Which of 12 crystals that contain fluorine has a band gap of 6.19 eV, within 0.30 eV? The band gap is calculated with HSE06@PBE in GPAW 26.7.0, one candidate at a time. The structures used here had earlier been relaxed with PBE.

The table gives the mean atomic mass, already known, for every candidate.

<table>
<tr><th>candidate</th><th>structure</th><th>mean atomic mass (u)</th></tr>
<tr><td>Ba3Mg2ZnB3O9F3</td><td>R3</td><td>36</td></tr>
<tr><td>BaAgF3</td><td>cubic perovskite</td><td>60</td></tr>
<tr><td>LiYF4</td><td>R-3m</td><td>29</td></tr>
<tr><td>Cs4RbF5</td><td>C2/m</td><td>71</td></tr>
<tr><td>NaMgF3</td><td>cubic perovskite</td><td>21</td></tr>
<tr><td>Li2SbOF5</td><td>P3_1</td><td>27</td></tr>
<tr><td>RbNa3F4</td><td>Cmmm</td><td>29</td></tr>
<tr><td>Na2LiF3</td><td>P-3m1</td><td>18</td></tr>
<tr><td>BaSrF4</td><td>R-3m</td><td>50</td></tr>
<tr><td>Cs2GaTlCl3F3</td><td>R3m</td><td>70</td></tr>
<tr><td>Li2TaOF5</td><td>P3_1</td><td>34</td></tr>
<tr><td>CdPbF4</td><td>P4/mmm</td><td>66</td></tr>
</table>

Earlier results for crystals that contain fluorine show that those with a higher mean atomic mass mostly have a smaller band gap, and this guides the choice.

The search starts with NaMgF3, which gives 8.12 eV.

That lies above the target. Choosing a higher mean atomic mass leads to Ba3Mg2ZnB3O9F3, at 36 u, which gives 5.67 eV.

Linear estimate from the last two results: a mean atomic mass of about 33 u. The closest remaining candidate is Li2TaOF5, at 34 u, giving 6.80 eV.

The results and the rule behind the search point to a mean atomic mass between 34 u and 36 u, and none of the untried candidates lies within that range. Of the crystals computed in three runs, Ba3Mg2ZnB3O9F3 came closest, at 5.67 eV.